**Determination of the share of Al replaced by Ga at which Al2O3 (R-3c) attains a specified density**

The aim is to find the share of Al replaced by Ga at which Al2O3 (R-3c) has a density of 6.4 g/cm³, to within 0.1 g/cm³. Calculations were performed with PBEsol using VASP. The search is restricted to the computed settings, namely 0, 25, 50, 75 and 100 %.

Starting at 25 %, the value obtained is 4.6 g/cm³.

Being too low, the result calls for a second run. With no direction known from one run, 50 % is chosen, giving 5.3 g/cm³.

From the last two points, a linear estimate puts the target at roughly 89 %. The nearest setting is 100 %, where the result is 6.4 g/cm³.

The result is close enough to 6.4 g/cm³, so no further runs are needed. The search took three runs.